**Adjusting biaxial strain in the (0001) plane to reach a target density for Zn2SeS (P3m1)**

Which biaxial strain in the (0001) plane gives Zn2SeS (P3m1) a density of 4.79 g/cm³, within 0.01 g/cm³? Each run is a PBE+D3(BJ) calculation in GPAW. The available settings are -1.5, -1, -0.5 and 0 %, and no runs can be made at other values.

Initial setting -1 % gives 4.86 g/cm³. So far the result is too high. Because stretching a crystal usually lowers its density, the search moves to -0.5 %. The result there is 4.82 g/cm³. From a linear estimate, the target lies at about -0.12 %. Running the nearest setting, 0 %: 4.79 g/cm³. This meets the target within the tolerance, and no further runs are needed.